# Which of the crystals that contain nitrogen has the wanted transverse speed of sound?

The task is to find which of 9 crystals that contain nitrogen has a transverse speed of sound of 6.161 km/s, within 0.100 km/s. For this, the transverse speed of sound of one candidate after another is calculated with LDA, using the unnamed plane-wave code.

Earlier calculations have provided the mean nearest-neighbour distance of all candidates. They are collected in the following table.

```
candidate,structure,mean nearest-neighbour distance (Å)
In4SbN3,P-43m,2.27
YSc2In2N5,Imm2,2.25
Nb2MoN3,Cmcm,2.16
HfTiN2,P4/mmm,2.17
ScTiN2,P4/mmm,2.14
B2PN,Cm,1.68
Hf4CN2,I4/mmm,2.21
SiGe3N4O2,P1,1.72
Sc3In2N5,R-3m,2.23
```

Earlier results for crystals that contain nitrogen show that those with a larger mean nearest-neighbour distance mostly have a lower transverse speed of sound. This is used to guide the choice of the next candidate.

1. The calculation is first made for Sc3In2N5, giving 4.457 km/s.
2. The result lies below the target. For this reason ScTiN2 is taken next, as its mean nearest-neighbour distance is smaller (2.14 Å). A value of 6.293 km/s is obtained.
3. A linear estimate from the last two results gives a mean nearest-neighbour distance of about 2.15 Å for the target. Among those left, Nb2MoN3 is nearest with 2.16 Å. It gives 4.775 km/s.

The search ends without a match. From the results obtained so far and the rule used to guide the search, the wanted crystal is expected to have a mean nearest-neighbour distance between 2.14 Å and 2.16 Å, but none of the untried candidates falls in that range. The closest result, 6.293 km/s, was obtained for ScTiN2.